We look for the pressure at which the lattice parameter c of Sr2HfTiO6 (P4/mmm) reaches 8.0998 Å within 0.0070 Å, and answer this with revPBE calculations in SIESTA. Calculations are possible at 0, 3, 6 and 9 GPa and at no intermediate or further settings.

The first run, at 9 GPa, gives 7.9586 Å. The value so far is too low. Since pressure usually shortens the lattice parameters, the next run moves to 6 GPa, which gives 8.0008 Å.

Drawing a straight line through the last two results, we expect the target at about -1.0 GPa. The nearest setting, 0 GPa, yields 8.0962 Å. With this value inside the tolerance, no further run is needed.